The search covers 13 crystals of space group P-6m2 that contain tin. The goal is a volume per atom of 15.78 Å³, within 0.60 Å³. One by one, candidates get a PBEsol calculation in VASP. The mean atomic mass of every candidate is already known. The table lists it.

| candidate | mean atomic mass (u) |
|---|---|
| Cr4AlSnC2 | 47.21 |
| Ti3Fe3Sn2 | 68.57 |
| Li2SnPbO4 | 50.47 |
| Cu3Pd3Sn2 | 93.41 |
| Ta6AlSnC4 | 106.62 |
| LaCeRu2Sn2 | 119.76 |
| ScMn6Si3Sn3 | 62.69 |
| ZrCo6Si2Sn4 | 75.06 |
| InAu2HgSn | 165.61 |
| SrAlSn | 77.77 |
| Ni4SiSn | 63.59 |
| Ga2CdSnO6 | 46.66 |
| Sn2SbI | 121.52 |

A rule of thumb guides the next pick. In earlier results for crystals of space group P-6m2 that contain tin, those with a higher mean atomic mass mostly have a larger volume per atom.

1. For InAu2HgSn, the first candidate, the volume per atom is 22.82 Å³.
2. Too high. Sn2SbI has a lower mean atomic mass, namely 121.52 u, so it comes next. It gives 32.72 Å³.
3. Against expectation, Sn2SbI moved the value away from the target. The mean atomic mass is only part of the story. We keep looking. To bring the value down, we need a lower mean atomic mass. Ga2CdSnO6 has 46.66 u and gives 12.71 Å³.
4. A straight line through the last two results puts the target at a mean atomic mass of about 58.15 u. Of the crystals left, ScMn6Si3Sn3 comes closest, at 62.69 u. It gives 14.74 Å³.
5. A linear estimate points to a mean atomic mass near 70.90 u. The nearest remaining candidate is Ti3Fe3Sn2, with 68.57 u. Its result is 15.39 Å³.

This crystal is the one that was sought, and the search stops.